GaInO3 (C2/m): solving for the biaxial strain in the (001) plane at a wanted band gap

Calculations with PBEsol in VASP were used to find the biaxial strain in the (001) plane at which the band gap of GaInO3 (C2/m) is 1.50 eV, within 0.02 eV. The setting can only take the values -1.6, -0.8, 0, +0.8 and +1.6 %.

The initial calculation at 0 % gives 1.60 eV. That is too high, and one run does not show which direction helps, so I ran -1.6 % as well: 1.73 eV. A straight-line estimate through the last two runs gives about +1.23 %. Running the nearest setting, +1.6 %, yields 1.38 eV. From a linear estimate the target lies at about +0.50 %, so next is +0.8 %, the closest available. It gives 1.49 eV. This meets the target within the tolerance. Total: four runs.